We search for the biaxial strain in the (11-20) plane that brings the strain normal to the plane of B2CS (R3m) to 0.70 % within 0.07 %, using PBEsol in VASP 6.6.1. Runs are available at -2.4, -1.2, +1.2 and +2.4 % and at no other setting.

A first calculation at +1.2 % gives −0.34 %. With the value too low, the study turns to the side that the physics favours, because a crystal that is stretched in a plane usually gets thinner across it. It runs −1.2 % and obtains 0.35 %. The linear estimate from the last two runs points to about −2.4 %, so we run at −2.4 %, the closest available setting. It yields 0.74 %. The result lies within the tolerance, which ends the search after three runs.